## Among crystals that contain titanium: which crystal has the Debye temperature we need

The task: among 10 crystals that contain titanium, find one whose Debye temperature is 515.5 K, within 10.0 K. We run PBEsol in VASP 6.6.1 for one crystal at a time. Earlier calculations give the volume per atom of each candidate. Here they are.

```
candidate     structure  volume per atom (Å³)
MgTiO3             C2/m                10.409
Ba2TiNbO6         Fm-3m                13.133
TiNiSb     half-Heusler                16.877
TiSi2GeO8            C2                16.527
Sr2HfTiO6          Amm2                12.941
TiTaW2            F-43m                16.055
ThZrTiO6             Cm                13.625
Y3TiN4            Pm-3m                13.049
HfTi2N3           P-3m1                10.023
TiAl2B6            R-3m                 8.428
```

Earlier results for crystals that contain titanium link the two properties the opposite way: a larger volume per atom mostly comes with a lower Debye temperature. This holds for crystals that contain titanium, and we use it to guide the choice. First candidate: MgTiO3. Its Debye temperature is 643.8 K. We are above the target. So we look for a larger volume per atom. Sr2HfTiO6, at 12.941 Å³, gives 514.0 K. That is close enough to 515.5 K. This crystal is the one we wanted.